**Which of the films that contain magnesium has the wanted density of states near the Fermi level?**

Among 9 films that contain magnesium, we look for one with a density of states near the Fermi level of 0.40 states/eV per atom, within 0.02 states/eV per atom. The density of states near the Fermi level is calculated with LDA using VASP 6.6.1, for one candidate after another.

The following table shows the mean nearest-neighbour distance of the candidates, as found in earlier calculations.

```
candidate            crystal structure                     film  mean nearest-neighbour distance (Å)
MgCuO2(001)                   I4_1/amd                    9.1 Å                                2.001
MgTiB4(11-20)                   P6/mmm                    4.5 Å                                1.892
MgAg(11-20)                       R-3m                    7.5 Å                                2.777
SrCa2Mg3Sc3Cd3(110)                  –   8 Å, Ca at the surface                                2.986
Mg3Cd(111)                  Cu3Au type                   10.0 Å                                3.052
MgAg2(001)                        Immm                    4.4 Å                                2.800
MgAl2InSi2(100)                 Pmn2_1                    6.0 Å                                2.609
LuMg6Sc(111)                         –  10 Å, Sc at the surface                                3.059
LiLuMg6(111)                         –  10 Å, Li at the surface                                3.053
```

The choice is guided by earlier results for films that contain magnesium. In these, a larger mean nearest-neighbour distance mostly comes with a higher density of states near the Fermi level.

Our first choice is LiLuMg6(111), and its density of states near the Fermi level turns out to be 0.69 states/eV per atom. This is too high, so a crystal with a smaller mean nearest-neighbour distance comes next: MgAl2InSi2(100), with 2.609 Å. It gives 0.25 states/eV per atom. A straight line through the last two results puts the target at a mean nearest-neighbour distance of about 2.760 Å. Of the remaining candidates, MgAg(11-20) comes nearest, with 2.777 Å, and gives 0.42 states/eV per atom. Since the result lies within the tolerance of the target, this is the crystal we were searching for.